**Electronic permittivity across crystals of space group Amm2: looking for a match to the target**

Using PBEsol in VASP, the electronic permittivity was calculated for one candidate at a time, to find which of 9 crystals of space group Amm2 reaches 6.83, within 0.10.

Previous calculations already provide the minimum direct gap for all candidates. They are collected in the table.

```
candidate	minimum direct gap (eV)
Y3BiSe2O4	2.1
ZrHfTi2O8	2.4
Zr3HfO8	4.2
ZrHf3O8	4.4
HfSi3C4	1.6
BaSiO3	3.4
NaLiMg2F6	6.9
Hf3TiO8	2.9
HfTiGe2O6	2.4
```

Earlier data on crystals of space group Amm2 point the way here. Those with a larger minimum direct gap mostly show a lower electronic permittivity.

A first calculation for HfSi3C4 yields an electronic permittivity of 9.92. The result lies above the target. We therefore moved to a larger minimum direct gap and tried BaSiO3 (3.4 eV), which gives 3.82. Since the value is too low, the next candidate should have a smaller minimum direct gap. That is Y3BiSe2O4, at 2.1 eV, and it yields 7.42. Too high, so we looked for a larger minimum direct gap. The choice is ZrHfTi2O8, whose minimum direct gap is 2.4 eV, and the result is 6.85. So this is the crystal we were after, and no further candidates need checking.